At which pressure does AlGa5Sb6 (P3m1) reach a density of 5.67 g/cm³, within 0.02 g/cm³? We settle this with r2SCAN calculations done in VASP 6.6.1. We can run the calculation at 0, 1.5, 3, 4.5 and 6 GPa, but not at settings between these values.

The first run, at 0 GPa, gives 5.29 g/cm³.
Our current value was too low. Physics helps here: pressure raises the density. That fixes the side of the next setting, 1.5 GPa, and the run there gave 5.42 g/cm³.
Taking a straight line through the last two runs, we expect the target near 4.4 GPa. The run at 4.5 GPa, the nearest setting available, gives 5.67 g/cm³.
This result is inside the tolerance, so the search is complete.